The search covers 11 crystals that contain selenium and seeks a bulk modulus of 62.64 GPa, within 1.00 GPa. Each step is one PBE calculation in VASP. Known volumes per atom of the candidates, from earlier calculations:

\begin{tabular}{lr}
\hline
candidate & volume per atom (Å³) \\
\hline
Li2AsPSe4 (P1) & 22.40 \\
Hg2SeS (P6\_3mc) & 28.91 \\
AlInSe3 (P6\_3/mmc) & 25.05 \\
Cd3Hg2Se2S3 (R3m) & 27.93 \\
Zn4CdSeS4 (R3m) & 21.91 \\
Mg3Se2S (Imm2) & 25.54 \\
Cd6TeSe2S3 (P31m) & 28.89 \\
Mg2Zn2TeSe3 (Fmm2) & 26.80 \\
Mg3ZnSe4 (Cm) & 26.10 \\
Zn3HgSeS3 (P3m1) & 22.63 \\
Ba2SeS3 (P1) & 30.96 \\
\hline
\end{tabular}

The choice uses a trend from earlier results for crystals that contain selenium: where the volume per atom is larger, the bulk modulus is mostly lower.

For Mg3ZnSe4, the first candidate, the bulk modulus is 47.47 GPa. The value falls short of the target, so the choice moves to a smaller volume per atom. Li2AsPSe4 (22.40 Å³) gives 19.38 GPa. Here the rule of thumb fails: Li2AsPSe4 moved the result away from the target. Volume per atom is not the whole story. The search goes on. Since the value is too low, the next candidate has a smaller volume per atom: Zn4CdSeS4, with 21.91 Å³. Result: 62.01 GPa. This is the crystal sought, and the search stops here after three runs.